The maximum zone-centre phonon frequency without LO shift across crystals of four elements and the choice of a candidate

The aim of this numerical experiment is to find, among 12 crystals of four elements, one whose maximum zone-centre phonon frequency without LO shift is 632.75 cm⁻¹ within 20.00 cm⁻¹. The maximum zone-centre phonon frequency without LO shift is calculated with vdW-DF-cx in SIESTA, one candidate at a time.

Earlier calculations provide the volume per atom for every candidate, and these values are collected in the table below.

| candidate | volume per atom (Å³) |
|---|---|
| KLaSn2O6 (P4/mmm) | 13.850 |
| ZrNbCN (P4/mmm) | 11.623 |
| MgCdSeS (P3m1) | 25.789 |
| ZnCdSeS (P3m1) | 23.565 |
| LiHfAlPd (F-43m) | 15.622 |
| KNaAl2Te4 (I422) | 30.404 |
| AlAsPN (P-6m2) | 16.758 |
| LiZrAlPd (F-43m) | 15.906 |
| ScAlIn2N4 (Cmmm) | 11.505 |
| BaCaHf2O6 (Amm2) | 14.088 |
| MgZn2CdO4 (Amm2) | 13.720 |
| LiMgAuSn (F-43m) | 18.606 |

For crystals of four elements, earlier results indicate that a larger volume per atom mostly comes with a lower maximum zone-centre phonon frequency without LO shift, so the next candidate is picked accordingly. We begin with KNaAl2Te4, and the calculation gives 340.71 cm⁻¹. Since the result lies below the target, we turn to a crystal with a smaller volume per atom, namely LiMgAuSn at 18.606 Å³. It gives 310.10 cm⁻¹. For LiMgAuSn the result departs from the target instead of approaching it, so the volume per atom cannot be all that matters. The search goes on from here. Because the last result is too low, we move to ScAlIn2N4, whose volume per atom of 11.505 Å³ is smaller. The calculation yields 640.32 cm⁻¹. With this value inside the tolerance, the crystal sought has been found, and the search ends after three runs.